# Finding the biaxial strain in the (010) plane that gives W3MoSe8 (Pmm2) a target effective hole mass

The aim of this search is to find the biaxial strain in the (010) plane at which the effective hole mass of W3MoSe8 (Pmm2) reaches 0.703 mₑ, within 0.006 mₑ. The question is answered with PBE calculations in CP2K. The crystal structures were not relaxed with the method used for the properties but, in a preceding step, with PBE+D3(BJ). The calculations are possible at the settings 0, +1.5, +3 and +4.5 % and at no others.

The initial run is made at 0 % and gives 0.832 mₑ. With the first run at an extreme setting and its value too high, all remaining choices lay on one side. Of these, +1.5 % was taken next. Its result was 0.765 mₑ.

By a linear estimate from the two most recent runs, the target lies at about +2.9 %. The calculation at the nearest available setting, +3 %, gives 0.716 mₑ. This moved towards the target without reaching it. Continuing in the same direction, a run at +4.5 % gives 0.684 mₑ. Between the neighbouring settings +3 % and +4.5 %, the result passes through the target of 0.703 mₑ, but neither setting itself lies within the tolerance. A straight line between their results suggests the target would be reached at about +3.6 %. The closest actual result is that of +3 %, namely 0.716 mₑ.